The task is to find which of 14 crystals that contain tin has a minimum direct gap of 1.547 eV, within 0.100 eV. We calculate the minimum direct gap one candidate at a time with r2SCANh in the unnamed code. These calculations use structures previously relaxed with PBEsol. The following table gives the mean atomic mass of every candidate.

```
candidate             mean atomic mass (u)
Ca2TiSnO6 (P4/mmm)                      34
SnO2 (Pbcn)                             50
Ce2CdSnO6 (R3)                          61
TiSnPb2O6 (P4/mmm)                      68
ZnSnAsP (I2_12_12_1)                    72
Zn3SnO4 (Cm)                            47
BaCe2SnO6 (R3)                          63
SnO2 (P4_2/mnm)                         50
GeSn2N4 (P2_1/m)                        52
Sr2TiSnO6 (P4/mmm)                      44
Be4SnSe4S (Imm2)                        50
SnO2 (P3_221)                           50
Sr2TiSnO6 (I4/m)                        44
Ba2TiSnO6 (Amm2)                        54
```

The choice draws on earlier results for crystals that contain tin: where the mean atomic mass is higher, the minimum direct gap is mostly smaller. Starting with SnO2 (Pbcn), we obtain 2.834 eV. To bring the value down, we pick a crystal with a higher mean atomic mass, Ce2CdSnO6 at 61 u. It gives 1.496 eV. This crystal satisfies the target of 1.547 eV within the tolerance, and the search closes after two runs.